For TaNb5AsP5 (Cm), the mean nearest-neighbour distance is to be brought to 2.5234 Å within 0.0008 Å by choosing the biaxial strain in the (010) plane. Runs use PBEsol in GPAW 26.7.0. The choice is restricted to 0, +0.75, +1.5 and +2.25 %.

The search begins at +2.25 %, which gives 2.5408 Å. So far the result is too high. It is known that stretching a crystal usually moves its atoms apart. The search therefore moves to +0.75 %, which gives 2.5297 Å. The last two runs, joined by a straight line, point to about -0.10 %. The run is made at 0 %, the nearest setting, and gives 2.5239 Å. That meets the target of 2.5234 Å within the tolerance, so no further runs are needed.

Table of runs, in order of calculation.

| strain (%) | mean nearest-neighbour distance (Å) |
|---|---|
| 2.25 | 2.5408 |
| 0.75 | 2.5297 |
| 0 | 2.5239 |